### Al2O3 (R-3c): adjusting biaxial strain in the (0001) plane to reach a wanted maximum zone-centre phonon frequency without LO shift

The aim here is a maximum zone-centre phonon frequency without LO shift of 735 cm⁻¹ for Al2O3 (R-3c), accurate to 2 cm⁻¹, and the setting to vary is the biaxial strain in the (0001) plane. All runs use PBEsol in VASP 6.6.1. The calculations are limited to a fixed set of settings, namely -0.75, 0, +0.75 and +1.5 %, and no values in between are available.

We begin at -0.75 % and obtain 746 cm⁻¹.

With the first run at one end of the range and its value too high, there is only one direction left to search. 0 % comes next and yields 734 cm⁻¹.

This is within the tolerance, and the search is complete after two runs.